The aim is to find the strain along [010] under uniaxial stress at which CuAuSn2 (Imm2) attains a volume per atom of 20.36 Å³ (tolerance 0.01 Å³). Calculations with PBEsol in VASP are used to answer this. Results can be obtained at -1.5, -1, -0.5 and 0 %. Intermediate or additional settings are not available.

At -0.5 %, the initial calculation yields 20.41 Å³. At this stage the result is too high. It is known that stretching a crystal usually gives it more volume. The search therefore moves to -1.5 %, where the value is 20.32 Å³.

A straight line through the last two runs reaches the target at about -1.06 %. The nearest available setting, -1 %, gives 20.36 Å³. This meets the target within the tolerance. The search concludes after three runs.